**Tuning the volume per atom to reach a chosen pressure in B (bcc)**

Here is the question. At which volume per atom does the pressure of B (bcc) reach 8.3 GPa, within 2.0 GPa? We answer it with RPBE calculations in VASP 6.6.1. There are runs at 5.755, 6.005, 6.255, 6.755 and 7.006 Å³. Those are the only settings we can use.

The first run is at 7.006 Å³. It gives −18.8 GPa. Right now we are too low. From physics, a smaller volume means a higher pressure. So the next run should use 6.255 Å³. That run gives −0.3 GPa. From a straight line through the last two runs, the target sits at roughly 5.91 Å³. Running at 6.005 Å³, the closest option, gives 9.1 GPa. That is close enough to the target. The search took three runs.